For MnCoNi2 (Pmmm), we search for the biaxial strain in the (001) plane that gives a density of 9.12 g/cm³, within 0.02 g/cm³. Each run uses PBEsol in GPAW 26.7.0. We pick the answer from -2.4, -1.6, -0.8 and 0 %, because those are the only settings we can run.

We start at 0 % and get 8.89 g/cm³. With the value too low, we turn to -0.8 %, because stretching a crystal usually lowers its density. This run gives 9.00 g/cm³. The linear estimate from the last two runs points to about -1.67 %, so we run the nearest setting, -1.6 %, and get 9.11 g/cm³. With this result inside the tolerance, the search is complete.